Target change in volume per atom: a search among indium-doped crystals

The aim is to find, among 8 indium-doped crystals, one with a change in volume per atom of 0.5 % within 0.1 %. Candidates are calculated one by one using CHGNet 0.3.0 in the chgnet package. The candidates and their distance to the site's neighbours, as found in earlier calculations, are as follows.

```
candidate  crystal structure                      defect  mean distance to neighbours (Å)
BaTiO3                  Amm2  In-doped, cell of 40 atoms                             2.19
ZrSn3O8                 Immm  In-doped, cell of 24 atoms                             2.17
Mg3BN3              P6_3/mmc  In-doped, cell of 56 atoms                             1.97
CdS                 wurtzite  In-doped, cell of 36 atoms                             2.52
WSiC2                    R3m  In-doped, cell of 28 atoms                             2.17
CdSe                wurtzite  In-doped, cell of 36 atoms                             2.66
FeBO3                   R-3c  In-doped, cell of 40 atoms                             2.18
ZnS              zinc blende  In-doped, cell of 32 atoms                             2.47
```

Earlier results for indium-doped crystals show that those with a larger distance to the site's neighbours mostly have a smaller change in volume per atom, and this guides the choice of the next candidate. For the first candidate, In-doped WSiC2, the result is 3.5 %. Since the value is too high, In-doped CdSe is tried next because of its larger distance to the site's neighbours of 2.66 Å. Its result is 0.1 %. A linear estimate from the last two results suggests a distance to the site's neighbours of roughly 2.60 Å. The nearest remaining candidate is In-doped CdS, at 2.52 Å, which yields 0.3 %. The result lies below the target. We therefore move to a smaller distance to the site's neighbours and try In-doped ZnS (2.47 Å), which gives 1.9 %. After four runs, the workflow stops without finding a suitable crystal. The rule that guided the search, taken together with the values obtained, places the required distance to the site's neighbours between 2.47 Å and 2.52 Å. No untried candidate lies within that interval. The nearest value came from In-doped CdS, with 0.3 %.